Take Sc4AlIn3N8 (Cm). We change its share of In replaced by Ga until the volume per atom is 10.220 Å³, within 0.060 Å³. The calculations are PBEsol, done in VASP 6.6.1. The catch is that runs exist for 0, 33.3, 66.7 and 100 % and for nothing in between.

Start with 66.7 %. The value comes out at 10.601 Å³. We are above the target. To learn which way to move, we run at 0 %. The result is 11.376 Å³. Use the last two points for a linear estimate. That gives about 99 %. The available setting nearest to it is 100 %, with 10.179 Å³. That is close enough to the target. The search took three runs.